The question addressed is at which biaxial strain in the (001) plane the density of TiCoF6 (P4/mmm) reaches 3.23 g/cm³, within 0.01 g/cm³. This is answered by r2SCAN calculations in the unnamed code. The choice of setting is confined to -1.6, -0.8, 0, +0.8 and +1.6 %, as runs cannot be performed anywhere else.

A first run was made at 0 %, giving 3.15 g/cm³. Because stretching a crystal usually lowers its density, a value that is too low indicates on which side the next setting should lie. The run is therefore made with -1.6 %. It gives 3.24 g/cm³. As the target is reached within the tolerance, the search is stopped. Two runs were made in all. Interpolation between the runs places the exact value of 3.23 g/cm³ at about -1.422 %.